Our goal here is an energy above the undeformed crystal of 4.4 meV/atom for TiAl (P4/mmm), within 0.4 meV/atom. We vary the uniaxial strain along x and calculate each setting with r2SCAN in the unnamed plane-wave code. Here the calculations cover +0.5, +1, +1.5, +2, +2.5 and +3 % and no other settings.

We begin with +2.5 %, which gives 6.3 meV/atom.

Right now we are too high. Here the physics helps: the energy rises as the crystal is deformed further. That points us to +2 %, which gives 4.1 meV/atom.

That falls inside the tolerance around the target, and we are done after two runs.